The task is to identify which of 12 films with (110) faces reaches an electron affinity of 4.160 eV within 0.100 eV. Calculations with WC in SIESTA 5.4.2 treat one candidate at a time. The crystal structures used in these calculations had previously been relaxed with PBE. Earlier calculations provide the band gap for all candidates. These values are collected below.

```
candidate       crystal structure                     film  band gap (eV)
SnC(110)              zinc blende          7.2 Å, H-capped           2.16
HfSnS4(110)                I4_1/a                    8.8 Å           0.91
SiGeSn2(110)                 Imm2         12.4 Å, H-capped           0.58
Y2Si2SeO6(110)                  –  11 Å, Se at the surface           3.89
AlP(110)              zinc blende                    5.8 Å           0.32
SiSe2(110)                  I-42d                   10.6 Å           1.97
SiGe(110)             zinc blende         21.8 Å, H-capped           0.78
Y2Si2O7(110)                    –   11 Å, O at the surface           4.33
CaMgGe(110)          half-Heusler                    4.8 Å           0.85
Y2Si2SO6(110)                   –   11 Å, S at the surface           4.18
HfReTe2S2(110)               Imm2                   10.5 Å           0.21
PbSe(110)               rock salt                   13.2 Å           0.93
```

Among films with (110) faces, a larger band gap mostly goes with a smaller value of electron affinity, according to earlier results. The search makes use of this.

For HfSnS4(110), the first candidate, the calculation gives 4.977 eV. This result is too high, so the next candidate has a larger band gap: SiSe2(110), with 1.97 eV. It gives 4.139 eV. This crystal fulfils the condition, which concludes the search.